Which of 9 crystals that contain phosphorus reaches a bulk modulus of 55 GPa, within 4 GPa? We compute candidates one by one using PET-OMat-S in UPET 0.3.1.

Below, the table gives each candidate with its mean nearest-neighbour distance from earlier calculations.

| candidate | mean nearest-neighbour distance (Å) |
|---|---|
| NaLaPI (P4/mmm) | 3.0291 |
| Al7Sb4P3 (Imm2) | 2.5353 |
| GaBPN (P3m1) | 1.7879 |
| AlTlAsP (Cc) | 2.4775 |
| KNa2P (Heusler) | 3.1477 |
| Al6Ag2AsP3Te4 (Fmm2) | 2.5240 |
| Nb3P2C (R32) | 2.4504 |
| CdSnAsP (Cc) | 2.5905 |
| CaFeCoP2 (I-4m2) | 2.3716 |

The choice follows a trend from earlier results: in crystals that contain phosphorus, the mean nearest-neighbour distance and bulk modulus mostly move in opposite directions, so a larger mean nearest-neighbour distance points to a lower bulk modulus.

First candidate: CaFeCoP2. Its bulk modulus comes out at 69 GPa.

Too high. We pick AlTlAsP with a larger mean nearest-neighbour distance of 2.4775 Å and obtain 57 GPa.

That settles it. This crystal is the one sought, found after two runs.